**On the biaxial strain in the (001) plane required for a given mean nearest-neighbour distance in ThReB4 (Cmmm)**

The aim is to find the biaxial strain in the (001) plane at which ThReB4 (Cmmm) has a mean nearest-neighbour distance of 2.048 Å, to within 0.001 Å. Calculations were carried out with r2SCAN in VASP 6.6.1. Results can be obtained at -1, 0, +1 and +2 %, but not at intermediate or further settings.

At -1 %, the initial calculation yields 2.021 Å. The result up to this point is too low. Given that stretching a crystal usually moves its atoms apart, the setting 0 % is taken next, and it gives 2.030 Å.

A straight line through the last two runs reaches the target at about +2.0 %. The nearest available setting, +2 %, gives 2.049 Å. As this lies within the tolerance around the target value, 2.048 Å, the search stops here after three runs.